## Finding the biaxial strain in the (001) plane at which Rb2Se (antifluorite) reaches a target minimum direct gap

We sought the biaxial strain in the (001) plane at which the minimum direct gap of Rb2Se (antifluorite) reaches 2.470 eV, within 0.005 eV, using r2SCAN calculations in VASP 6.6.1. Runs can be carried out only at -0.75, 0, +0.75 and +1.5 %, with no intermediate settings.

Starting at 0 %, we obtain 2.505 eV. This exceeds the target, so a second run at -0.75 % was needed to see which way to proceed, and it gives 2.527 eV. The linear estimate based on the last two runs is about +1.19 %, and the closest setting that can be used, +1.5 %, gives 2.437 eV. According to a linear estimate from the last two runs, the target is reached at about +0.67 %. At +0.75 %, the closest available setting, we find 2.470 eV. After four runs, the setting +0.75 % yields 2.470 eV, which satisfies the target of 2.470 eV.